The strain along [0001] under uniaxial stress at which the band gap of GeC (P6_3mc) reaches 2.74 eV, within 0.02 eV, is determined from HSE06 calculations performed with the unnamed code. The geometries used here were obtained from an earlier relaxation with r2SCAN. Calculations were restricted to -4.5, -3, -1.5 and 0 %.

A value of 2.98 eV results from the initial calculation at 0 %.
The value from the first run at an extreme setting was found to be too high, which left settings on one side only. -1.5 % was taken next and gave 2.94 eV.
The last step went in the right direction but not far enough, so -3 % is tried next, giving 2.75 eV.
This result is within the tolerance, so the search was concluded.